### FeNi3 (Cu3Au type): share of Ni replaced by Pd needed for a given mean nearest-neighbour distance

Target: mean nearest-neighbour distance of 2.4941 Å for FeNi3 (Cu3Au type), within 0.0100 Å. Setting to vary: share of Ni replaced by Pd. Calculations with PET-OMat-S in UPET. The available settings are 0, 16.7, 66.7, 83.3 and 100 %. Nothing in between can be run.

Started at 100 %. Result: 2.7491 Å. Too high at the first run, which sat at the edge of the settings. So we can only go one way. The next run uses 66.7 %. Result: 2.6541 Å. A line through the last two points hits the target near 11 %. Closest option is 16.7 %. Got 2.5446 Å. Still short of target. Pushed on to 0 %. Result is 2.4968 Å. Close enough to 2.4941 Å. Search done after four runs.

The runs above, listed in order:

```
share replaced (%)  mean nearest-neighbour distance (Å)
100                                              2.7491
66.7                                             2.6541
16.7                                             2.5446
0                                                2.4968
```